**Tuning the density of Nb2ReWS8 (Pmm2) through the biaxial strain in the (001) plane**

The question addressed by these rev-vdW-DF2 calculations in VASP is at which biaxial strain in the (001) plane the density of Nb2ReWS8 (Pmm2) equals 6.230 g/cm³, within a tolerance of 0.020 g/cm³. Runs can be performed at -3, -2, -1 and 0 %, and at no settings in between.

The first run, at 0 %, gives 6.131 g/cm³. At this point the result is too low. It is known that stretching a crystal usually lowers its density. This points the search toward −2 %, where the value is 6.348 g/cm³.

From the last two runs, a linear estimate puts the target at about −0.9 %. The closest setting available is −1 %, and there the result is 6.239 g/cm³. This is within the tolerance of the target, so the search ends here.